# Band gap on the k-point mesh among crystals of three elements

Among 9 crystals of three elements, which one has a band gap on the k-point mesh of 2.18 eV, within 0.09 eV? Calculations with PBE+U in VASP check one candidate at a time. Gaps under 0.1 eV are given as zero.

Earlier calculations give the formation energy of each candidate. The table lists them.

| candidate | structure | formation energy (eV/atom) |
|---|---|---|
| MnFe2O4 | spinel | −1.84 |
| EuZn3Sn8 | I4_1/amd | 0.01 |
| Cr2Sn2O7 | I4_1/amd | −1.83 |
| Mn4BO7 | P6_3 | −2.13 |
| Ba2CoO3 | C2/c | −2.42 |
| GdFe12B6 | R-3m | −0.29 |
| CaCo11O16 | P-4m2 | −1.51 |
| Mn7ZnO12 | R-3 | −1.85 |
| GdTl9Te6 | I4/m | −0.64 |

For crystals of three elements, those with a higher formation energy mostly have a smaller band gap on the k-point mesh. This guides the choice.

The first candidate is EuZn3Sn8. Its band gap on the k-point mesh comes out as 0.00 eV. The result is below the target. We pick a crystal with a lower formation energy. This is Mn4BO7, at −2.13 eV/atom. It gives 0.00 eV. The value is too low. A lower formation energy should help, so we try Ba2CoO3 (−2.42 eV/atom). It gives 2.28 eV. Step back over the results. The rule and the values so far bound the formation energy from −2.42 eV/atom to −2.13 eV/atom. No untried candidate fits inside these bounds. Best value reached: 2.28 eV, for Ba2CoO3. Runs made in total: three runs.